Finding the pressure at which Al4SbAs3 (R3m) reaches a target density

Calculations with SevenNet-0 in SevenNet 0.13.0 were used to determine the pressure at which Al4SbAs3 (R3m) attains a density of 3.99 g/cm³, within 0.02 g/cm³. Only the settings 0, 2, 4 and 8 GPa are accessible in the present set of runs.

The first run, at 0 GPa, gives 3.77 g/cm³. At this stage the result was too low. It is known that pressure raises the density, so 2 GPa was chosen next, giving 3.89 g/cm³.

A straight line through the last two runs reaches the target at about 3.7 GPa. The nearest available setting, 4 GPa, gives 4.00 g/cm³. No further settings were tried, as this value falls within the tolerance. The search thus required three runs.